We looked for the share of Cu replaced by Au at which Mn3Cu3Sn2 (Amm2) has a net spin moment per atom of 1.06 μB, to within 0.02 μB, using AM05 in VASP. The crystal structures had been relaxed with PBE before these calculations. The possible settings were 0, 33.3, 66.7 and 100 %, and runs were restricted to these.

The first run, at 66.7 %, gave 1.27 μB.
Because the value was too high and one run gave no direction, we made a second run at 100 %. It came out at 1.44 μB.
Following a straight line through the last two points, the target should be reached near 26 %. We used 33.3 %, the nearest available setting, and obtained 1.17 μB.
Drawing a straight line through the last two results put the target near 6 %. The closest setting we could use was 0 %. It gave 1.06 μB.
This was within the tolerance, so the search ended after four runs.